The task in this entry is to find the pressure at which the volume per atom of TaNbAsP (Imm2) comes to 16.81 Å³, with a tolerance of 0.04 Å³. I use PBE in VASP 6.6.1. Only the settings 0, 2.5, 5, 7.5 and 10 GPa are open to calculation.

A first calculation at 2.5 GPa yields 16.58 Å³.

The value so far is too low. Since pressure lowers the volume per atom, I move to 0 GPa, which gives 16.81 Å³.

The result falls inside the tolerance, and I stop the search at this point.